Goal: a density of 5.563 g/cm³ (within 0.007 g/cm³) for GaIn3Sb2As2 (P-4m2), reached by changing the biaxial strain in the (001) plane. Calculations were done with PET-OMAD-S in UPET. Calculations could be set up at -0.75, 0, +0.75 and +1.5 % and at no other settings.

The first run, at 0 %, gave 5.614 g/cm³. Because stretching a crystal usually lowers its density and the last result was too high, the next setting followed directly: +0.75 %. Its run gave 5.577 g/cm³. The step had been in the right direction but too small. A run further on, at +1.5 %, gave 5.542 g/cm³. Neither +0.75 % nor +1.5 % gave a result within the tolerance, although 5.563 g/cm³ lay between their results and no setting exists between them. The nearer one was +0.75 %, at 5.577 g/cm³. Interpolating linearly gave roughly +1.05 % for the target.

All runs described above are listed below in the order in which they were made.

```
strain (%)  density (g/cm³)
0                     5.614
0.75                  5.577
1.5                   5.542
```